### On the thickness of a film with (001) faces required for a given density of states near the Fermi level of WSi2 (I4/mmm)

At which thickness of a film with (001) faces does the density of states near the Fermi level of WSi2 (I4/mmm) come to 0.375 states/eV per atom, within 0.040 states/eV per atom? Calculations with PBE, carried out in VASP, are used to answer this. Before these calculations, the structures were relaxed with PBEsol. The settings for which runs can be made are limited to 3.9, 7.8, 11.7 and 15.6 Å. Values between or beyond these cannot be calculated.

The search begins at 3.9 Å, where the result is 1.101 states/eV per atom.

The first run, at the extreme setting, gave a value that was too high, which leaves only one direction open. The run at 11.7 Å comes next and yields 0.498 states/eV per atom.

The change was in the right direction but too small. Moving further, to 15.6 Å, gives 0.370 states/eV per atom.

This is within the tolerance, and the search ends here.